Locating the biaxial strain in the (001) plane at which CrMoO6 (Amm2) attains a prescribed band gap

This section follows a search for the biaxial strain in the (001) plane that gives CrMoO6 (Amm2) a band gap of 1.929 eV, within 0.010 eV, the band gap being calculated with LAK in VASP 6.6.1. All structures had first been relaxed with r2SCAN, and the present calculations were carried out on these relaxed structures. It should be kept in mind that the available settings are restricted to -1.5, -0.75, 0, +0.75 and +1.5 %, and no calculation can be performed between or beyond them.

The search opens with a run at 0 %, which gives 1.791 eV. As the result is too low and one run is not enough to tell the direction, we try +0.75 % next, which gives 1.728 eV. Drawing a straight line through the last two points, one expects the target near -1.64 %. The run at -1.5 %, the nearest setting to this, yields 1.924 eV. With this value inside the tolerance, the search comes to an end.